# Effect of strain along [1-100] under uniaxial stress on the mean nearest-neighbour distance of Ga2SeS (P-6m2), with a target value in view

At which strain along [1-100] under uniaxial stress does the mean nearest-neighbour distance of Ga2SeS (P-6m2) reach 2.404 Å, within 0.001 Å? I answer this with MACE-MPA-0+D3(BJ) calculations in MACE. I can run calculations only at the following settings: -2.4, -1.6, -0.8 and 0 %.

Starting at −0.8 %, I get 2.399 Å. So far the result is too low. Because stretching a crystal usually moves its atoms apart, the next run used 0 %. It gives 2.404 Å. It matches the target of 2.404 Å within the tolerance. Search complete.